Locating a desired minimum direct gap among crystals that contain sulfur

Which of 12 crystals that contain sulfur comes to a minimum direct gap of 0.54 eV, within 0.07 eV? Calculations with rev-vdW-DF2 in VASP, made one candidate at a time, answer this.

Below, each candidate is listed with its mean atomic mass, which is already known.

<table>
<tr><th>candidate</th><th>mean atomic mass (u)</th></tr>
<tr><td>Zn2SO4 (P2/c)</td><td>32</td></tr>
<tr><td>GaInS2 (P6_3mc)</td><td>62</td></tr>
<tr><td>PbS (Cmcm)</td><td>120</td></tr>
<tr><td>TiSn2Se3S3 (P3m1)</td><td>69</td></tr>
<tr><td>WS3 (P4/ncc)</td><td>70</td></tr>
<tr><td>TiPtSe2S2 (Cm)</td><td>78</td></tr>
<tr><td>PtSn4S10 (P-3m1)</td><td>66</td></tr>
<tr><td>As4Te3S3 (Cm)</td><td>78</td></tr>
<tr><td>Ga2TeS2 (I4_1md)</td><td>66</td></tr>
<tr><td>Pb2SeS (R-3m)</td><td>131</td></tr>
<tr><td>Bi2Te2S (R-3m)</td><td>141</td></tr>
<tr><td>SnS2 (P6_3mc)</td><td>61</td></tr>
</table>

Among crystals that contain sulfur, a higher mean atomic mass has mostly gone with a smaller minimum direct gap in earlier results. This guided the choice of candidates. A first calculation for GaInS2 gave 0.87 eV. To bring the value down, I chose TiPtSe2S2, whose mean atomic mass is higher at 78 u. Its result was 0.61 eV. With this result inside the tolerance, this crystal is the one sought, found after two runs.